### NbAs (I4_1md): mean nearest-neighbour distance against shear strain between [100] and [001]

We seek the shear strain between [100] and [001] at which NbAs (I4_1md) has a mean nearest-neighbour distance of 2.5904 Å, to within 0.0010 Å. The mean nearest-neighbour distance is calculated with PBEsol using VASP. Consider only 0, +1.8, +3.6 and +5.4 %, since runs at any other setting are not possible here.

Start with 0 %. The result is 2.6031 Å. The first value is too high, and it was obtained at an end of the range. Only one direction is left. Setting +1.8 % gives 2.5969 Å. Drawing a straight line through the last two results puts the target near +3.7 %. The closest setting available is +3.6 %. It gives 2.5909 Å. Since this agrees with the target 2.5904 Å within the tolerance, the search stops here.